At what share of Sb replaced by P does the formation energy of AlGa5Sb6 (Cm) equal -0.3600 eV/atom to within 0.0100 eV/atom? This is determined by PBE calculations in VASP. Calculations are available only at the following settings: 0, 16.7, 50, 83.3 and 100 %.

Run 1: at 16.7 %, result -0.1762 eV/atom. Too high. With one point the direction is undetermined, so the next run is at 0 %: -0.1607 eV/atom. The previous step went the wrong way. Reversing direction, a run at 50 % gives -0.2573 eV/atom. The change was in the correct direction but too small. Continuing to 100 % gives -0.4556 eV/atom. Assuming a straight line through the last two results, the target lies near 76 %. The run is made at the closest available setting, 83.3 %, and gives -0.3666 eV/atom. The result lies within the tolerance, so the search ends here.

Every run from the preceding description appears in the table below, in sequence.

```
share replaced (%)  formation energy (eV/atom)
16.7                                   -0.1762
0                                      -0.1607
50                                     -0.2573
100                                    -0.4556
83.3                                   -0.3666
```